Which strain along [010] under uniaxial stress gives CsCdI2Br (Pmmm) a density of 5.22 g/cm³? The tolerance is 0.01 g/cm³. Runs with LDA in CP2K settle this. Only the settings -1.2, 0, +1.2 and +2.4 % are available for runs.

The search starts at 0 %. The value there is 5.29 g/cm³. The value so far is too high. It is known that stretching a crystal usually lowers its density. The next setting is chosen on the side this points to. That setting is +1.2 %. It gives 5.25 g/cm³.

A straight line through the two latest points reaches the target at roughly +2.1 %. The setting +2.4 % comes closest. The run there gives 5.22 g/cm³. The result matches the target of 5.22 g/cm³ within the tolerance. The search stops after three runs.